I want to know at which strain along [111] under uniaxial stress the volume per atom of InN (zinc blende) comes to 15.82 Å³, within 0.02 Å³. To find out, I run PBE calculations in GPAW. For this question, I am limited to -2, -1, 0, +1 and +2 %.

I start with a run at 0 % and obtain 15.99 Å³. My result is too high at this point. Since stretching a crystal usually gives it more volume, the next setting should be -1 %. It gives 15.91 Å³. From the last two runs, a straight line suggests about -2.1 %. I take -2 %, the nearest available setting, which gives 15.83 Å³. That is close enough to the target of 15.82 Å³, and I stop after three runs.

To close, I list the runs described above in the table below, kept in the order in which I ran them.

| strain (%) | volume per atom (Å³) |
|---|---|
| 0 | 15.99 |
| -1 | 15.91 |
| -2 | 15.83 |